Finding the pressure that gives BP (zinc blende) a chosen band gap

For BP (zinc blende), which pressure gives a band gap of 1.358 eV? Within 0.004 eV is close enough. Calculations with PBE in GPAW 26.7.0 with local orbitals will tell. Before these calculations, each crystal structure had been relaxed with PBEsol. The available settings are 0, 3, 6 and 12 GPa. No others can be run.

The first run is at 3 GPa. It gives 1.337 eV.

That is too low. One run cannot show which way to go, so we try a second setting, at 0 GPa. It gives 1.360 eV. The target is met, so the search finishes.